I looked for a crystal among 13 crystals with the wurtzite structure with a minimum direct gap of 0.62 eV, give or take 0.10 eV. Each candidate was calculated in turn with TPSS in VASP. The volume per atom of each candidate is already known from earlier calculations, and I list it in the table below.

```
candidate  volume per atom (Å³)
GaN                       11.61
CdTe                      36.14
MgO                       11.98
InP                       26.27
AlN                       10.53
ZnSe                      23.31
SiSn                      27.75
ZnTe                      29.08
AlAs                      23.25
GaP                       20.60
GeC                       11.88
AlSb                      29.90
CdS                       26.17
```

I chose the next candidate using a trend from earlier results for crystals with the wurtzite structure: where the volume per atom is larger, the minimum direct gap is mostly smaller. First candidate: GaP, with 1.43 eV. Above the target, so I went to a larger volume per atom. InP (26.27 Å³) gives 0.68 eV. That matches the target of 0.62 eV within the tolerance, so this crystal is the one, found after two runs.